The biaxial strain in the (001) plane at which ZrTiN2 (P4/mmm) reaches a given density

The question here is what biaxial strain in the (001) plane brings the density of ZrTiN2 (P4/mmm) to 6.340 g/cm³, within 0.010 g/cm³. Runs with LAK in VASP 6.6.1 are used to find it. The settings covered by the runs are -2.4, -1.6, -0.8 and 0 %. No other settings can be checked with this data.

The first run, at 0 %, gives 6.181 g/cm³.

At this point the value is too low. The search continues on the side given by the fact that stretching a crystal usually lowers its density, which leads to -0.8 % and a result of 6.261 g/cm³.

From a straight line through the last two points, the target lies at about -1.59 %. The run at -1.6 %, which is closest to that, gives 6.344 g/cm³.

Since this falls within the tolerance, the search is complete.